Question: at which biaxial strain in its plane does the maximum zone-centre phonon frequency without LO shift of WSe2 (single layer) reach 286.66 cm⁻¹, within 0.60 cm⁻¹? I answer it with SevenNet-l3i5 calculations in SevenNet 0.13.0. I can only run the calculations at 0, +1, +2 and +4 %.

Starting point: 0 %, giving 292.95 cm⁻¹. The first run already sat at an end of the available settings and gave a value that is too high. Only one direction is left to try. I took +2 %, which gives 287.07 cm⁻¹. The result matches the target of 286.66 cm⁻¹ closely enough, so I end the search.